The question is which pressure gives Si6GeSn (P-42m) a band gap of 0.237 eV, within 0.007 eV. It was answered by calculations with r2SCAN in GPAW. The crystal structures were relaxed beforehand with PBEsol, a different method from the one used for the values here. Bear in mind that we can only look at 0, 1.5, 3 and 6 GPa, since those are the settings for which runs can be done here.

At 0 GPa, the starting point, the result is 0.310 eV.

The first run sat at one end of the available settings and its value came out too high. That leaves only the settings on one side, so the next run uses 3 GPa, which gives 0.236 eV. That is close enough to the target of 0.237 eV, and the search ends.